**Finding the shear strain between [010] and [100] that gives PbSO3 (P2_1/m) a target effective hole mass**

For PbSO3 (P2_1/m), we look for the shear strain between [010] and [100] giving an effective hole mass of 3.06 mₑ, accepting results within 0.01 mₑ. The calculations use PBEsol in SIESTA. The permitted settings are fixed at 0, +1.2, +2.4 and +3.6 %, and no other values can be requested.

The first run, at +3.6 %, gives 2.89 mₑ. With the first run at the limit of the range giving too low a value, the remaining settings all lie on one side of it. Of these, +2.4 % is taken next. The result is 3.04 mₑ. Still short of the target, although the direction was correct. A run further on, at +1.2 %, returns 3.06 mₑ. With this value inside the tolerance, the workflow finishes.

A complete list of the runs, in chronological order, is given below.

| strain (%) | hole mass (mₑ) |
|---|---|
| 3.6 | 2.89 |
| 2.4 | 3.04 |
| 1.2 | 3.06 |